Tuning Li2O (antifluorite) to a target minimum optical phonon frequency by way of the shear strain between [001] and [110]

Target: a minimum optical phonon frequency of 430.4 cm⁻¹ for Li2O (antifluorite), within 3.0 cm⁻¹, to be reached by adjusting the shear strain between [001] and [110]. Runs use r2SCAN+D3(BJ) in the unnamed code. Runs are possible only at 0, +2.25, +4.5 and +6.75 %.

Starting at 0 %: 485.2 cm⁻¹. Since the first run was at the end of the range and already came out too high, the search can move in one direction only. +2.25 % gives 466.0 cm⁻¹.

Drawing a straight line through the last two results puts the target near +6.4 %. Next run at +6.75 %, the nearest available, gives 428.6 cm⁻¹. The search ends with this run, as the result lies within the tolerance.